The search described here concerns the strain along [110] under uniaxial stress at which the volume per atom of LiPt7 (Fm-3m) attains 15.15 Å³, allowing a deviation of 0.01 Å³. It relies on calculations with PBE, run in VASP. For this purpose, computations are limited to the values -0.8, 0, +0.8 and +1.6 %.

The starting point is 0 %, which gives 15.11 Å³.

It is known that stretching a crystal usually gives it more volume. As the value at this stage is too low, the search proceeds to +1.6 %, which gives 15.19 Å³.

The last two runs, joined by a straight line, indicate the target at roughly +0.80 %. The closest setting that can be used is +0.8 %, where the result is 15.15 Å³.

This agrees with the target within the tolerance, so no further calculation is required.